### Picking one of the crystals that contain indium by its band gap

The task: among 10 crystals that contain indium, find one whose band gap is 1.55 eV, within 0.06 eV. We run revPBE in GPAW 26.7.0 for one crystal at a time. The structures used here come from an earlier relaxation with PBEsol. The mean atomic mass is already known for every candidate. Here it is:

```
candidate          mean atomic mass (u)
ScIn3Cu4O8 (P2/m)                  48.2
ScAlGaInS6 (Cm)                    44.9
Al2GaInO6 (Cm)                     33.5
In2AsN (P3m1)                      79.6
AlGa2InP4 (Pm)                     50.6
In6Sb2AsP3 (Pm)                    91.7
Al2In2Bi3P (Pmm2)                 117.7
InCoNi (P3m1)                      77.5
Ga4InN5 (R-3m)                     46.4
MnInNi2 (Heusler)                  71.8
```

Earlier results give us a rule of thumb for crystals that contain indium. When the mean atomic mass is higher, the band gap is mostly smaller. This guides which candidate we try. First candidate: ScIn3Cu4O8. Its band gap is 0.72 eV. The result is too low. We move to a lower mean atomic mass and take Al2GaInO6 (33.5 u). It gives 2.96 eV. Draw a straight line through the last two results. It reaches the target near a mean atomic mass of 42.8 u. The closest remaining candidate is ScAlGaInS6 (44.9 u), and it gives 1.51 eV. So the search ends here, after three runs. This is the crystal we wanted.